The aim is to identify, among 14 crystals that contain titanium, one with an elastic constant C33 of 227 GPa within 20 GPa. The candidates are calculated one after the other with PET-OMAD-S in UPET 0.3.1.

The formation energy of each candidate is known from earlier calculations and is listed in the table below.

```
candidate           formation energy (eV/atom)
TiAl (P4/mmm)                            -0.41
Ti2VC2N (P-3m1)                          -1.19
Ti3TaGe2 (I4mm)                          -0.59
TiNb2Ru3 (P4/mmm)                        -0.37
ZrTi2W3N6 (P3m1)                         -1.02
TiNbN2 (R3m)                             -1.24
Ti4AlInC2 (P-6m2)                        -0.76
TiAl3C3 (P6_3/mmc)                       -0.29
Ti2ZnN2 (P4mm)                           -0.93
Ti3Ga (P6_3/mmc)                         -0.35
TiAlMoC (P-6m2)                          -0.55
Hf2TiN3 (I4/mmm)                         -1.93
TiAl4Cu (P4/nmm)                          0.06
Ti2MoN3 (I4/mmm)                         -1.39
```

The selection makes use of the observation, from earlier results for crystals that contain titanium, that a higher formation energy is mostly accompanied by a lower elastic constant C33.

The first candidate is TiAl4Cu, for which an elastic constant C33 of 106 GPa is obtained. This result is too low, so a crystal with a lower formation energy is taken next: Ti3Ga, with a formation energy of -0.35 eV/atom. It gives 213 GPa. This crystal is therefore the one that was sought, and the search ends.